At which biaxial strain in the (110) plane does the strain normal to the plane of Ba6SiGeO10 (I-42m) reach 0.998 %, within 0.090 %? We answer this with r2SCAN calculations in VASP 6.6.1. Keep in mind that runs can be done at -1, -0.5, +0.5 and +1 % and nowhere in between.

The search begins at +1 %, which gives -0.930 %. Because a crystal that is stretched in a plane usually gets thinner across it, a value that is too low points to +0.5 %. That run gives -0.465 %. A straight line through the last two runs reaches the target at about -1.07 %. The nearest available setting is -1 %, which gives 0.939 %. The result is within the tolerance, so no more runs are needed. The search took three runs.

The table below lists all runs described above, in the order in which they were made.

| strain (%) | normal strain (%) |
|---|---|
| 1 | -0.930 |
| 0.5 | -0.465 |
| -1 | 0.939 |